# Lattice parameter c of YSc5N6 (P2/m) as a function of share of Sc replaced by Al

The question is which share of Sc replaced by Al brings the lattice parameter c of YSc5N6 (P2/m) to 7.45 Å, with a tolerance of 0.03 Å. It is answered with PBEsol calculations in Quantum ESPRESSO. No runs can be made at settings other than 0, 20, 60, 80 and 100 %.

A first run at 0 % yields 7.85 Å.
The first run used the setting at one end of the range. Its value was too high. Only settings on one side are left, so 20 % is next. It gives 7.75 Å.
The linear estimate from the last two runs is about 80 %. The closest setting that can be run is 80 %, and it gives 7.45 Å.
With this result the target of 7.45 Å is met within the tolerance, after three runs in total.